Target: a lattice parameter a of 6.22 Å, within 0.04 Å. Candidates: 13 crystals with the Heusler structure. Method: PBEsol in the unnamed code, one candidate per run. Each candidate's mean atomic mass is known in advance and listed below.

| candidate | mean atomic mass (u) |
|---|---|
| VMn2Sn | 69.88 |
| LiAl2Ni | 29.90 |
| ErYCu2 | 95.81 |
| Ti2AlRu | 55.95 |
| CrAlFe2 | 47.67 |
| TiAlRu2 | 69.25 |
| TmInAg2 | 124.87 |
| MnAlRu2 | 71.02 |
| MgScZn2 | 50.01 |
| NiPd2Sn | 97.56 |
| TaNbMo2 | 116.44 |
| Ti2TaW | 115.13 |
| InFeCo2 | 72.13 |

The choice draws on earlier results for crystals with the Heusler structure: there, a higher mean atomic mass usually comes with a larger lattice parameter a. The search starts with LiAl2Ni, which gives 5.83 Å. A higher mean atomic mass should raise the result, so Ti2AlRu (55.95 u) follows and gives 6.20 Å. This crystal fits the target, and no further candidates are needed.